The question is at which biaxial strain in the (111) plane the density of ScAl3 (Cu3Au type) reaches 3.02 g/cm³, within 0.01 g/cm³. Calculations with PBE in CP2K 2026.2 answer it. Runs are possible only at the following settings: 0, +0.8, +1.6 and +2.4 %.

The first setting is +1.6 %. It yields 2.95 g/cm³.

The last result was too low. It follows from physics that stretching a crystal usually lowers its density. The search accordingly proceeds to +0.8 %. The run gives 2.99 g/cm³.

Drawing a straight line through the last two runs puts the target at about +0.20 %. The run is made at 0 %, as close as possible. It gives 3.02 g/cm³.

The condition is fulfilled. No further runs are needed.